**Finding the share of Mg replaced by Hg at which MgCdSeS (P3m1) reaches a target band gap**

To find the share of Mg replaced by Hg that brings the band gap of MgCdSeS (P3m1) to 1.64 eV (tolerance 0.08 eV), we ran a series of PBEsol calculations in VASP. Only the settings 0, 25, 50, 75 and 100 % are accessible in the present set of runs.

At 100 %, the initial calculation yields 0.00 eV. 50 % was tried next, because the first run, made at the end of the range of settings, gave a value that was too low and left candidates on one side only. It gave 0.66 eV. Because the previous step did not go far enough, the next run was at 0 %. It gives 1.62 eV. No further settings were tried, as this value falls within the tolerance. The search thus required three runs.